For Cu2HgSnSe4 (I-42m), we look for the share of Se replaced by S that brings the band gap to 0.519 eV, allowing a tolerance of 0.020 eV. Each run is a calculation with HSE06 in VASP. The calculations are limited to a fixed set of settings, namely 0, 25, 50, 75 and 100 %, and no values in between are available.

Starting at 75 %, we find 0.759 eV. We are too high, but one run does not show which direction lowers the value. A second run at 25 % gives 0.518 eV. With this the target of 0.519 eV is reached within the tolerance, and the search ends after two runs. Between the runs, by interpolation, precisely 0.519 eV corresponds to about 25.2 %.